Calculations with PBEsol in VASP 6.6.1 determine at which pressure the elastic constant C11 of MgS (rock salt) reaches 282.21 GPa, to within 7.00 GPa. No setting other than 0, 5, 10 and 15 GPa can be run.

The first run, at 0 GPa, gives 154.12 GPa. An extreme setting was tried first and returned a value below the target. The search continues on the one side left, with 5 GPa, which gives 199.60 GPa. Drawing a straight line through the last two points puts the target near 14.1 GPa. At 15 GPa, the nearest available setting, the value is 285.55 GPa. The value falls within the tolerance, and no further runs are needed.

All runs described above are listed below in the order they were made.

```
pressure (GPa),C11 (GPa)
0,154.12
5,199.60
15,285.55
```